### Which of the crystals that contain lanthanum comes closest to the wanted density

Among 10 crystals that contain lanthanum, one is sought whose density equals 5.115 g/cm³ to within 0.200 g/cm³. Candidates are calculated one by one with MS2 in GPAW 26.7.0. The candidates and their known mean atomic masses are listed here.

| candidate | structure | mean atomic mass (u) |
|---|---|---|
| LaB6 | Pm-3m | 29 |
| LaAg2 | P6/mmm | 118 |
| LaP | rock salt | 85 |
| LaAlAsP | P3m1 | 68 |
| LaSb | rock salt | 130 |
| LaH2F | P6/mmm | 40 |
| RbLaSe2 | R-3m | 96 |
| LaAg | CsCl type | 123 |
| LaN | rock salt | 76 |
| LaCeTa2S2 | P4mm | 118 |

For crystals that contain lanthanum, earlier results indicate that the density is mostly higher where the mean atomic mass is higher. This serves as a guide.

For the first candidate, LaAg, the calculated density is 7.557 g/cm³. Since the value is too high, the search moves to a lower mean atomic mass. LaAlAsP, with 68 u, gives 3.990 g/cm³. By a linear estimate from the last two results, the target corresponds to a mean atomic mass near 85 u. LaP, with 85 u, is the closest remaining candidate and gives 5.116 g/cm³. The target was 5.115 g/cm³. This crystal meets it within the tolerance, so the search stops here.